This part of the data set looks for a crystal among 14 crystals that contain strontium whose Debye temperature is 356.6 K, to within 10.0 K. Candidates are calculated one after the other with SevenNet-l3i5 in SevenNet. Before any calculation of the target property, the mean atomic mass of every candidate was already available, as listed below.

| candidate | structure | mean atomic mass (u) |
|---|---|---|
| BaSrCl2F2 | Imma | 55.6 |
| SrCa2Sb2 | P-3m1 | 82.3 |
| Sr2AgAuO4 | C2/m | 68.0 |
| SrMg | CsCl type | 56.0 |
| Sr4Li4AlSn3 | P3m1 | 63.4 |
| Sr3LiTaO6 | R-3c | 49.7 |
| Sr2CdSi2O7 | P-42_1m | 38.0 |
| BaSrCuP2 | Cmc2_1 | 70.1 |
| SrCaH4 | Pmn2_1 | 22.0 |
| Sr2LiAuO4 | P4/mmm | 55.4 |
| BaNa4SrCd2Sb4 | Pm | 85.7 |
| Sr2NbRuO6 | P4/mmm | 46.5 |
| Sr2CaSn3O9 | P4/mmm | 47.7 |
| Sr2MgB2S6 | C2/m | 37.6 |

The choice of candidates followed a trend seen in earlier results for crystals that contain strontium, where a higher mean atomic mass mostly comes with a lower Debye temperature. Calculating BaSrCuP2 first yields a Debye temperature of 242.0 K. Since the value lies below the target, the search moves to a lower mean atomic mass and takes Sr2LiAuO4 (55.4 u), which yields 355.7 K. That result matches the target of 356.6 K, so this crystal is the one that was sought.